Which of 9 crystals of space group P4_2/mnm has a band gap of 0.447 eV, within 0.100 eV? To find out, we run PBEsol calculations in PySCF 2.15.1, one candidate per run. One thing to keep in mind is that the structures were relaxed beforehand with a different method, PBE.

The table gives the mean atomic mass for all the candidates, known beforehand.

| candidate | mean atomic mass (u) |
|---|---|
| Nb2CdSe6 | 85.78 |
| CaNb2Se6 | 77.75 |
| WO2 | 71.95 |
| SnO2 | 50.24 |
| TiO2 | 26.62 |
| SiO2 | 20.03 |
| GeO2 | 34.88 |
| Nb2ZnSe6 | 80.56 |
| ZrO2 | 41.07 |

Because earlier results for crystals of space group P4_2/mnm show a higher mean atomic mass mostly paired with a smaller band gap, the mean atomic mass guides which candidate to try. First up is WO2, at 0.000 eV. This undershoots. The search turns to SnO2, whose mean atomic mass is lower at 50.24 u. The result is 0.395 eV. So the search is over, since this crystal is the one being looked for.